# Search among crystals of two elements for a specified minimum direct gap

This search concerns 13 crystals of two elements, of which one with a minimum direct gap within 0.2 eV of 2.5 eV is to be found. Each candidate is evaluated separately in Quantum ESPRESSO with PBE+D2. Prior to these calculations, the structures had been relaxed using PBEsol.

The mean atomic mass of each candidate is already known and is listed below.

| candidate | structure | mean atomic mass (u) |
|---|---|---|
| SiGe | Imm2 | 50.4 |
| Si5Ge | Imm2 | 35.5 |
| SiGe | Cm | 50.4 |
| Nb2O5 | Pmm2 | 38.0 |
| RuSi | P2_13 | 64.6 |
| SiGe | zinc blende | 50.4 |
| ZnTe | zinc blende | 96.5 |
| ZnS | zinc blende | 48.7 |
| SiO2 | rutile | 20.0 |
| ZnS | R3m | 48.7 |
| AlP | wurtzite | 29.0 |
| SiO2 | P4_32_12 | 20.0 |
| Ga2O3 | R-3c | 37.5 |

The choice of candidates is guided by earlier results for crystals of two elements, in which a higher mean atomic mass mostly goes with a smaller minimum direct gap.

ZnS (R3m) was calculated first and yielded 2.2 eV.

To bring the value up, the next pick had a lower mean atomic mass. It was Nb2O5, whose mean atomic mass was 38.0 u, and the result was 2.2 eV.

Being below the target, the result points to a lower mean atomic mass. For Si5Ge (mean atomic mass 35.5 u), the calculation gave 1.0 eV.

The result for Si5Ge moved away from the target, contrary to the rule of thumb, so the mean atomic mass is evidently not the only factor. The search continues. As the last result is too low, SiO2 (rutile), with a lower mean atomic mass (20.0 u), was calculated next and gave 5.4 eV.

A straight line through the last two results put the target at a mean atomic mass of about 30.2 u. Of the remaining candidates, AlP came nearest (29.0 u) and gave 2.4 eV.

The value falls within the tolerance, so the search was stopped at this crystal.